We look for the pressure at which the lattice parameter a of Zr2Hf5N7 (C2/m) reaches 13.887 Å, within 0.007 Å, and answer this with PBE calculations in VASP. We restrict the search to 0, 3, 6 and 9 GPa, since the setup allows runs at these settings only.

At 0 GPa, the first calculation yields 14.035 Å.

The last run leaves the value too high. It is known that pressure usually shortens the lattice parameters. Accordingly, the next run takes 3 GPa, giving 13.984 Å.

A straight line through the last two runs reaches the target at about 8.7 GPa. The nearest available setting is 9 GPa, and it gives 13.888 Å.

This falls within the tolerance, which completes the search in three runs.

The table below lists all runs described above, in the order in which we made them.

```
pressure (GPa)   a (Å)
0               14.035
3               13.984
9               13.888
```